Target: an effective electron mass of 1.027 mₑ, within 0.040 mₑ. Candidates: 9 crystals of space group P-4m2. Method: mBJ in VASP, one candidate per run. The structures come from an earlier relaxation with r2SCAN. For each candidate, the minimum direct gap is known from earlier calculations. The values are as follows.

| candidate | minimum direct gap (eV) |
|---|---|
| Cd2TeSe | 1.625 |
| Al2SbAs | 1.391 |
| Zr3HfO8 | 5.138 |
| LiAl3As2Se2 | 2.664 |
| Al3CuAs2Te2 | 1.317 |
| In2SbP | 0.432 |
| LaTaO4 | 3.910 |
| TaBiO4 | 2.357 |
| AlGaIn2Sb4 | 0.719 |

Earlier results for crystals of space group P-4m2 show that a larger minimum direct gap mostly goes with a larger effective electron mass. This guides the choice.

We start with Al3CuAs2Te2. It gives 0.414 mₑ. Below the target, the search moves to a larger minimum direct gap and takes LiAl3As2Se2 (2.664 eV). This gives 0.413 mₑ. For LiAl3As2Se2, the value went the wrong way. The minimum direct gap alone does not decide the result. We continue. Since the value is too low, we try Zr3HfO8. Its minimum direct gap of 5.138 eV is larger. The result is 1.166 mₑ. This is too high, so a crystal with a smaller minimum direct gap is next: LaTaO4, with 3.910 eV. It gives 1.039 mₑ. It meets the target within the tolerance. The search ends after four runs.